This memo records a search for the pressure at which Na3BiSe3 (P2_13) reaches a band gap of 1.820 eV, give or take 0.005 eV. All runs use PBE+D3(BJ) in VASP. The crystal structures were relaxed beforehand with PBE. For this check, calculations are possible at 0, 0.5, 1 and 2 GPa only, and I cannot add intermediate settings.

My first setting was 0 GPa, which gives 1.843 eV. The first run was at the end of the setting range, and its value was too high. With only one direction left, I moved to 1 GPa, which gave 1.796 eV. A straight line through the last two runs reaches the target at about 0.49 GPa. The nearest available setting is 0.5 GPa, which gives 1.823 eV. This is close enough to the target of 1.820 eV, and the search ends after three runs.